## A worked example: number of layers and the ionisation energy of GaSe (P-6m2)

For GaSe (P-6m2), we look for the number of layers that gives an ionisation energy of 5.886 eV (within 0.030 eV). Calculations with LDA in CP2K 2026.2 will tell us. Runs are possible at 1, 2, 3 and 4 layers, and at no other setting.

Our starting point is 4 layers. There the value is 5.207 eV.
The first run sat at the edge of the available settings. Its result was too low, so every remaining candidate lies on one side. We try 3 layers and get 5.306 eV.
The last step went the right way, but not far enough. So we go further, to 1 layer. It gives 5.884 eV.
That is within the tolerance, so the search ends.